**Identification of a crystal with a specified formation energy among crystals that contain gallium**

Which of 15 crystals that contain gallium has a formation energy of -0.519 eV/atom, within 0.050 eV/atom? Candidates were calculated one at a time using PBEsol in VASP 6.6.1. The table below gives the known mean atomic mass for every candidate.

```
candidate            mean atomic mass (u)
TaGaCd2Bi4 (Pmm2)                  163.93
AlGaInSb2As (Pm)                    88.33
LuMgGa3In3 (P-4m2)                  94.11
Y2Ga8Co (P4/mmm)                    72.23
Ga4SbN3 (P3m1)                      55.33
Ga6InSb5N2 (R3m)                    83.57
Rb2GaAuBr6 (Fm-3m)                  91.71
Al2GaInSe6 (P-6m2)                  71.23
Ga3B3As5N (P31m)                    52.52
Sc4AlGa2InN8 (Cm)                   35.82
Al3GaPN3 (Pm)                       27.96
GaSb (rock salt)                    95.74
GaInNi4Sn2 (Pmmm)                   82.09
AlGa3In4As8 (I-4m2)                 80.93
AlGaCu2O4 (Imm2)                    35.97
```

Previous results for crystals that contain gallium had shown that a higher mean atomic mass was mostly accompanied by a higher formation energy, and the next pick was based on this. A first calculation for LuMgGa3In3 returned -0.206 eV/atom. The value was above the target. Y2Ga8Co followed, with a lower mean atomic mass of 72.23 u, and yielded -0.539 eV/atom. This crystal matched the requirement, and the search ended after two runs.